**Which biaxial strain in the (001) plane gives CrFeAs4 (P2/m) the right volume per atom**

The question here is at which biaxial strain in the (001) plane the volume per atom of CrFeAs4 (P2/m) reaches 16.04 Å³, within 0.05 Å³. We'll answer it with PBE calculations in VASP 6.6.1. Keep in mind that the choices are -2, -1, 0, +1 and +2 %. We can't do a run at any other setting.

We start at 0 % and get 16.33 Å³. We know that stretching a crystal usually gives it more volume. With the current value too high, the sensible next step is -2 %, and that gives 15.82 Å³. If you draw a straight line through the last two points, it reaches the target near -1.1 %. So we go to -1 %, the closest available, and get 16.07 Å³. That lands inside the tolerance around the target of 16.04 Å³, so we stop.

Here are all the runs from above, in the order we did them.

```json
[
  {"strain (%)": 0, "volume per atom (Å³)": 16.33},
  {"strain (%)": -2, "volume per atom (Å³)": 15.82},
  {"strain (%)": -1, "volume per atom (Å³)": 16.07}
]
```